This search covers 11 crystals of space group P2_13. The goal is a minimum direct gap of 4.31 eV, within 0.20 eV. Each candidate is calculated in turn with r2SCAN in VASP 6.6.1. Before these calculations, all structures had been relaxed with PBEsol. Each candidate has a known mean atomic mass. These values are listed here.

```
candidate  mean atomic mass (u)
NaIO3                        40
NaBrO3                       30
NaO3F                        18
CoSbS                        71
ZrSO                         46
SnSO                         56
RuSi                         65
NaClO3                       21
RuGe                         87
FeSi                         42
HfSO                         76
```

The choice of candidate relies on earlier results for crystals of space group P2_13. In those results, the minimum direct gap is mostly smaller where the mean atomic mass is higher.

Candidate one is RuSi. Its calculated minimum direct gap is 0.41 eV. The last result is too low. A lower mean atomic mass should help, so NaClO3 (21 u) is calculated. It gives 6.20 eV. This is too high. So a crystal with a higher mean atomic mass is next: FeSi, with 42 u. It gives 0.33 eV. From a straight line through the last two results, the mean atomic mass should be about 28 u. NaBrO3, with 30 u, is the nearest one left. It gives 4.94 eV. The last two results, joined by a straight line, suggest a mean atomic mass of about 32 u. NaIO3 is nearest among those left, at 40 u. It gives 4.20 eV. The search is complete after five runs. This crystal meets the target.